**Searching bismuth-doped crystals for a target substitution energy**

Which of 9 bismuth-doped crystals has a substitution energy of 7.5 eV, within 0.2 eV? We compute the substitution energy one candidate at a time with PBEsol in the unnamed plane-wave code. Earlier calculations give the distance to the site's neighbours of each candidate:

| candidate | crystal structure | defect | mean distance to neighbours (Å) |
|---|---|---|---|
| ScTaO4 | P2/c | Bi-doped, cell of 24 atoms | 2.105 |
| InCuSe2 | I-42d | Bi-doped, cell of 32 atoms | 2.814 |
| RhSn2 | I4/mcm | Bi-doped, cell of 24 atoms | 3.251 |
| TaNbN2 | P-6m2 | Bi-doped, cell of 36 atoms | 2.413 |
| Mg2ZnCdO4 | Pmm2 | Bi-doped, cell of 32 atoms | 2.388 |
| MoN | P6_3mc | Bi-doped, cell of 32 atoms | 2.392 |
| Sn2PbSe2S | P3m1 | Bi-doped, cell of 24 atoms | 2.927 |
| Si3GeC2 | Cmc2_1 | Bi-doped, cell of 24 atoms | 2.688 |
| Si5Ge6Sn | P3m1 | Bi-doped, cell of 48 atoms | 2.696 |

Following earlier results for bismuth-doped crystals, in which a larger distance to the site's neighbours mostly came with a lower substitution energy, the choice is made accordingly. The search begins with Bi-doped Mg2ZnCdO4, at 2.7 eV. Below the target, hence Bi-doped ScTaO4 next, whose distance to the site's neighbours of 2.105 Å is smaller. Result: 7.6 eV. That is within tolerance. This crystal is the one looked for, and the search ends.